We used VASP 6.6.1 with PBE to work out which strain along [100] under uniaxial stress gave Zr2SiGeO8 (I-4) a mean nearest-neighbour distance of 1.796 Å, allowing 0.001 Å either way. Only the settings -1.6, -0.8, 0, +0.8 and +1.6 % are admissible for the calculations.

At +0.8 %, the starting point, the calculation gave 1.803 Å. At this point the value was too high. We knew that stretching a crystal usually moves its atoms apart, so we moved to 0 %, which gave 1.801 Å. Joining the last two results with a straight line pointed to about −2.00 % for the target. The run at −1.6 %, the nearest available setting, gave 1.796 Å. This was close enough to 1.796 Å, so no further runs were needed.